For Au4NF (P-43m), the pressure is sought at which the lattice parameter a equals 4.78 Å to within 0.01 Å. The calculations employ PET-MAD-S 1.6 and were run in UPET. Runs are possible at 0, 2.5, 5 and 10 GPa and at no other settings.

The initial run was made at 0 GPa and produced 4.82 Å.

The value obtained so far is too high. Since pressure usually shortens the lattice parameters, the next run was made at 2.5 GPa, which gives 4.78 Å.

The tolerance is met, and the search is accordingly closed.